Sought: the biaxial strain in the (11-20) plane at which ZnCdTeSe (P3m1) has a band gap of 1.136 eV, within 0.010 eV. Calculations with LAK in VASP. Prior structure relaxation: PBE. Of all settings, only 0, +0.75, +1.5 and +2.25 % can be used for runs.

Run 1 at 0 %: 1.402 eV.

The first run used the extreme setting, and its value was too high, so only settings on one side remain. Next is +1.5 %, giving 1.228 eV.

A straight line through the last two runs reaches the target at about +2.29 %. The nearest available setting, +2.25 %, gives 1.134 eV.

The search is complete after three runs, as this result lies within tolerance.